For ZrHfSi2O8 (I-4m2), the mean nearest-neighbour distance depends on the strain along [100] under uniaxial stress. Runs with PET-MAD-S 1.6 in UPET 0.3.1 find the strain along [100] under uniaxial stress that gives 1.7102 Å, within 0.0005 Å. Runs are possible only at -1.2, 0, +1.2 and +2.4 %.

First run at 0 %. Result: 1.7072 Å. The value so far is too low. Since stretching a crystal usually moves its atoms apart, the next setting is +1.2 %. It gives 1.7087 Å. The last two runs define a straight line. It meets the target near +2.4 %. The closest setting is +2.4 %, which gives 1.7101 Å. This is close enough. The search stops.